Which of the crystals of three elements has the refractive index I want?

The question now is which of 17 crystals of three elements has a refractive index of 2.42, to within 0.07. I calculate the refractive index with PBEsol in VASP, one candidate at a time. From earlier calculations I already know the minimum direct gap of each candidate:

| candidate | structure | minimum direct gap (eV) |
|---|---|---|
| Mg7ZnS8 | Cmmm | 2.02 |
| CsAsCl4 | Cmmm | 2.17 |
| Mg3ZnO4 | P4/mmm | 3.50 |
| SrTiO3 | Amm2 | 2.28 |
| NbRuAs | half-Heusler | 1.52 |
| SbAsO4 | I4_1/a | 2.25 |
| CdPbS2 | Pmmn | 1.39 |
| ScInO3 | R3m | 2.22 |
| MgSiAs2 | Pna2_1 | 1.54 |
| InAsO3 | R3m | 3.06 |
| HfSnO4 | P2_12_12 | 3.05 |
| LiAlS2 | P6_3/mmc | 2.30 |
| Si5GeN8 | F-43m | 3.47 |
| Ba3SrTe4 | Pm-3m | 1.47 |
| Y2Ti2O7 | Fd-3m | 2.84 |
| Sc2Ti2O7 | Fd-3m | 2.27 |
| AlGa3P4 | P-43m | 1.52 |

Earlier results tell me that, for crystals of three elements, the refractive index mostly goes down when the minimum direct gap goes up. This guides which candidate I try next.

1. To begin, I calculate CsAsCl4 and obtain a refractive index of 1.86.
2. The result is too low. The next candidate should have a smaller minimum direct gap, so I take MgSiAs2, with 1.54 eV, and obtain 3.19.
3. A linear estimate from the last two runs gives a minimum direct gap of about 1.90 eV. The closest candidate still available is Mg7ZnS8, at 2.02 eV, and it comes out at 2.43.

This is close enough to the target of 2.42, so I stop here with this crystal after three runs.